This section searches 14 crystals of four elements for one whose band gap is 2.79 eV, within 0.20 eV. Each candidate is calculated in turn with r2SCAN in the unnamed code. The following table lists the formation energy of each candidate, taken from earlier calculations.

| candidate | formation energy (eV/atom) |
|---|---|
| MnCoAuGe (F-43m) | 0.027 |
| ScGaIn2O6 (R3) | −2.366 |
| ZrTi2TaN4 (C2/m) | −1.698 |
| Na3LiNb4O12 (C2) | −2.699 |
| ZrTiMoN3 (Imm2) | −1.366 |
| LaGa2BiO6 (I-42m) | −2.270 |
| ZnHgTeSe (P3m1) | −0.390 |
| Nb2Mo2CN3 (P3m1) | −0.728 |
| BaSrMn2F12 (R-3m) | −3.358 |
| Th2SiGeTe2 (P4/nmm) | −1.078 |
| Mg3Cd2Te3Se2 (Cm) | −0.971 |
| LaLuSc2O6 (I-42m) | −3.686 |
| Th2BrN2Cl (P2_1/m) | −2.367 |
| Mg2Cd2TeS3 (R3m) | −1.122 |

Since earlier results for crystals of four elements show that those with a higher formation energy mostly have a smaller band gap, the formation energy of each candidate offered a guide to where its band gap would lie.

The search starts with Th2SiGeTe2, which gives a band gap of 0.00 eV.

This is below the target, and BaSrMn2F12 is chosen next for its lower formation energy of −3.358 eV/atom. It yields 3.39 eV.

The last two results, joined by a straight line, point to a formation energy of about −2.954 eV/atom. Running Na3LiNb4O12 (−2.699 eV/atom), the nearest remaining, gives 4.19 eV.

The result for Na3LiNb4O12 moved away from the target, against the rule of thumb, so the formation energy is not all that counts. The search continues. With the value too high, a candidate with a higher formation energy follows. ZrTi2TaN4, whose formation energy is −1.698 eV/atom, gives 0.00 eV.

According to a straight line through the last two results, a formation energy of about −2.365 eV/atom should meet the target. The closest of the remaining crystals is ScGaIn2O6, with −2.366 eV/atom, which gives 3.08 eV.

A straight line through the last two results puts the target at a formation energy of about −2.303 eV/atom. Of the candidates left, LaGa2BiO6 comes nearest (−2.270 eV/atom), and it gives 2.92 eV.

This is the crystal sought, since its result meets the target of 2.79 eV.